The question is at which share of Si replaced by Ge the volume per atom of Si5SnN8 (Pm) reaches 12.55 Å³, within 0.08 Å³. I answered it with PBEsol calculations in VASP 6.6.1. The setup allows runs at 0, 40, 60, 80 and 100 % and at no other settings.

I started at 40 %, which gives 11.97 Å³. The value lies below the target. To learn which way to go, a second run was made at 60 %, giving 12.35 Å³.

The last step went the right way but not far enough, so the next run is at 80 %, further on. It gives 12.57 Å³. That is within the tolerance of the target, so the search ends here.

Here are the runs, in the order in which they were made:

\begin{tabular}{lr}
\hline
share replaced (\%) & volume per atom (Å³) \\
\hline
40 & 11.97 \\
60 & 12.35 \\
80 & 12.57 \\
\hline
\end{tabular}